This entry searches 11 crystals that contain zinc for a maximum zone-centre phonon frequency without LO shift of 333.2 cm⁻¹ within 8.0 cm⁻¹, calculating one candidate at a time by PET-OMAD-S in UPET 0.3.1. I list the mean nearest-neighbour distance of each candidate as found in earlier calculations.

```
candidate   structure  mean nearest-neighbour distance (Å)
ZnGeSb2         I-42d                                2.622
ZnPbTe2         P-4m2                                2.775
ZnPbSe2          R-3m                                2.764
ZnBeS2          I-42d                                2.157
Zn3Cd2TeS4        R3m                                2.401
ZnGa2Pt         P-3m1                                2.540
Zn3CdSe3S         R3m                                2.407
LiZn2Al2       P4/nmm                                2.581
Cu2ZnSnS4         I-4                                2.300
ZnHgSe2          P3m1                                2.496
ZnInAsTe          R3m                                2.534
```

In earlier results for crystals that contain zinc, crystals with a larger mean nearest-neighbour distance mostly had a lower maximum zone-centre phonon frequency without LO shift. I rely on this when picking the next candidate.

The first candidate is ZnHgSe2, and its maximum zone-centre phonon frequency without LO shift comes out as 206.8 cm⁻¹. Since the result lies below the target, I choose a candidate with a smaller mean nearest-neighbour distance. It is Cu2ZnSnS4 (2.300 Å), and the result is 333.8 cm⁻¹. The search is complete after two runs, since this is the crystal sought.